# Finding a specified minimum direct gap among crystals of two elements

This protocol describes a search through 12 crystals of two elements for a minimum direct gap of 3.89 eV, within 0.20 eV. The candidates are calculated one by one with GPAW 26.7.0 at the PBE0@PBE level. Structural relaxation was done beforehand, with PBE. The following table gives the known mean atomic mass of the candidates.

| candidate | structure | mean atomic mass (u) |
|---|---|---|
| WO3 | R-3c | 58.0 |
| BN | wurtzite | 12.4 |
| CaH2 | Pnma | 14.0 |
| SiC | wurtzite | 20.0 |
| Si2Sn | C2/m | 58.3 |
| AlP | wurtzite | 29.0 |
| Si4Ge | Cm | 37.0 |
| Y2O3 | R-3c | 45.2 |
| BP | R-3m | 20.9 |
| CaS | rock salt | 36.1 |
| Si7Ge3 | Cm | 41.4 |
| Nb2O5 | Pbam | 38.0 |

For crystals of two elements, earlier results indicate that the minimum direct gap is mostly smaller when the mean atomic mass is higher. The next candidate is chosen with this in mind. Run 1: CaH2, which gives 5.74 eV. We are above the target and go to a higher mean atomic mass: the calculation for AlP, with a mean atomic mass of 29.0 u, yields 3.81 eV. That meets the target of 3.89 eV, so the search stops with this crystal.